## Finding the pressure at which NaLaTi2O6 (P4/mmm) reaches a target lattice parameter a

The lattice parameter a of NaLaTi2O6 (P4/mmm) depends on the pressure. Using PBEsol in Quantum ESPRESSO, we search for the setting that brings it to 3.8495 Å, within 0.0030 Å. Runs are available at 0, 2.5, 5, 7.5 and 10 GPa and at no other settings.

We begin at 7.5 GPa and obtain 3.8036 Å. It is known that pressure usually shortens the lattice parameters. With the present value too low, the search therefore continues with 2.5 GPa, and the result is 3.8346 Å.

A linear estimate from the last two runs places the target near 0.1 GPa. We therefore run at 0 GPa, the closest setting available, and obtain 3.8514 Å. With this value the target of 3.8495 Å is met within the tolerance, and the search is finished.